A chosen volume per atom for Pb3TeSe2 (C2/c), reached by varying the biaxial strain in the (100) plane

The question is at what biaxial strain in the (100) plane the volume per atom of Pb3TeSe2 (C2/c) equals 31.79 Å³, give or take 0.04 Å³. Each run is a MACE-MPA-0 calculation in MACE. Only a fixed set of settings can be run here: -2.4, -1.6, -0.8 and 0 %.

At 0 %, the result is 32.01 Å³. We are too high at the moment. Since stretching a crystal usually gives it more volume, -1.6 % is the sensible next step. It comes out at 31.53 Å³. A straight line through the last two runs reaches the target at about -0.73 %. The nearest available setting is -0.8 %, which gives 31.77 Å³. This meets the target, and we stop.